**Among crystals of space group P-43m: a crystal with a specified lattice parameter a**

This brief searches 8 crystals of space group P-43m for a lattice parameter a of 4.600 Å within 0.060 Å. Candidates are calculated one by one with BEEF-vdW in VASP 6.6.1. The table gives the known mean atomic mass for every candidate.

| candidate | mean atomic mass (u) |
|---|---|
| Ti4Pd3PtGe4 | 83 |
| Zn3GaN4 | 40 |
| TaSi3Ge4 | 69 |
| ZnGa3N4 | 41 |
| Ti4PdPt3Ge4 | 98 |
| Ta3SiGe4 | 108 |
| Cu3AsS4 | 49 |
| MgZn7Si4 | 50 |

Earlier results suggest that, within crystals of space group P-43m, the lattice parameter a is mostly larger where the mean atomic mass is higher. This informs the next choice.

First comes MgZn7Si4. Its lattice parameter a is 5.996 Å. Too high, so the search moves to a lower mean atomic mass and takes ZnGa3N4, with 41 u. The result is 4.586 Å. That matches the target of 4.600 Å within the tolerance, so this is the crystal looked for, found after two runs.